Our question is at what thickness of a film with (110) faces the ionisation energy of AlSb (zinc blende) reaches 4.82 eV, allowing a tolerance of 0.01 eV. To answer it, we run calculations with vdW-DF-C09 in SIESTA 5.4.2. For these calculations we started from crystal structures that had been relaxed with r2SCAN. Only 6.5, 8.7, 10.9 and 13.1 Å are available as settings for the runs, and any answer must be chosen from among them.

Our first calculation, at 10.9 Å, yields 4.78 eV.
This is too low, but from a single run we cannot yet tell which way to go, so we make a second run at 6.5 Å. It gives 4.87 eV.
One of the runs at 6.5 Å and 10.9 Å is above the target and the other below, so we choose 8.7 Å in between. The result is 4.81 eV.
The result lies within the tolerance, which means the search is finished. Reaching 4.82 eV took three runs.